We sought, among 13 crystals of space group C2/m, one with a formation energy of -1.344 eV/atom, within 0.060 eV/atom. The formation energy was calculated for one candidate at a time, using r2SCAN in VASP 6.6.1.

For each candidate, the table below lists the mean nearest-neighbour distance from earlier calculations.

```
candidate  mean nearest-neighbour distance (Å)
Ti3Se4                                  2.5868
SiGe4                                   2.4143
Pb5SeS4                                 2.9869
SnPb3Se4                                3.0467
Y3InN4                                  2.4103
SnPb3Te4                                3.2228
Cs2AgAuO2                               2.3537
YSc5N6                                  2.2554
Ti5Al3N8                                2.0469
ZnPb4Te5                                3.0059
Na6HgSn2                                3.0331
Y2Sc3InN6                               2.2990
Cd4Te2SeS                               2.8502
```

The choice of the next candidate was based on earlier results for crystals of space group C2/m, in which a larger mean nearest-neighbour distance mostly accompanies a higher formation energy.

The first candidate, YSc5N6, gives a formation energy of -2.149 eV/atom. Being too low, the value calls for a larger mean nearest-neighbour distance. For Cd4Te2SeS, with 2.8502 Å, the result is -0.497 eV/atom. Assuming a linear relation between the last two points, the target corresponds to a mean nearest-neighbour distance of roughly 2.5452 Å. Among the candidates left, Ti3Se4 is closest at 2.5868 Å, and it yields -1.355 eV/atom. Since its value matches the target of -1.344 eV/atom within the tolerance, this crystal is the one that was looked for.